# Which biaxial strain in the (111) plane gives Si5Ge3 (P-43m) the mean nearest-neighbour distance we want

At what biaxial strain in the (111) plane does Si5Ge3 (P-43m) reach a mean nearest-neighbour distance of 2.4029 Å, to within 0.0020 Å? I run MACE-MPA-0 calculations in MACE to answer that. The available runs cover -2.4, -1.2, 0, +1.2 and +2.4 %, with nothing in between.

The first run, at -2.4 %, gives 2.3592 Å.

The value so far is too low. Since stretching a crystal usually moves its atoms apart, I move to -1.2 %, which gives 2.3744 Å.

A straight line through the last two runs reaches the target at about +1.0 %. The nearest setting available is +1.2 %, and it gives 2.3980 Å.

The last step goes the right way but not far enough, so I move on to +2.4 %. It gives 2.4027 Å.

The run at +2.4 % gives 2.4027 Å, close enough to 2.4029 Å. I need four runs to get there.